This section identifies a crystal among 10 crystals of three elements whose minimum direct gap equals 1.180 eV within 0.040 eV. Each candidate is calculated in turn with revPBE in FLEUR MaX-R8.1. A preceding relaxation with rev-vdW-DF2 provides the crystal structures used here.

The following table gives the known mean atomic mass of each candidate.

```
candidate	structure	mean atomic mass (u)
PbBi4Te7	P-3m1	161.36
Pb2TeSe	P4/mmm	155.24
CdGe2I6	P-3m1	113.23
GeBi4Te7	P-3m1	150.15
CdBi4Te7	P-3m1	153.46
CrWSe4	P-6m2	91.95
Hf3Se2S4	P3m1	91.29
Sn3Se2S4	P3m1	71.37
ZrSnSe4	P-3m1	87.64
ZrHfSe4	P-3m1	97.60
```

The choice of candidates follows a trend seen in earlier results for crystals of three elements. In these, a higher mean atomic mass usually comes with a smaller minimum direct gap.

We start with ZrSnSe4 and obtain a minimum direct gap of 0.872 eV. This is too low, so we turn to a crystal with a lower mean atomic mass: Sn3Se2S4, with a mean atomic mass of 71.37 u, gives 1.196 eV. This crystal fulfils the criterion, which concludes the search.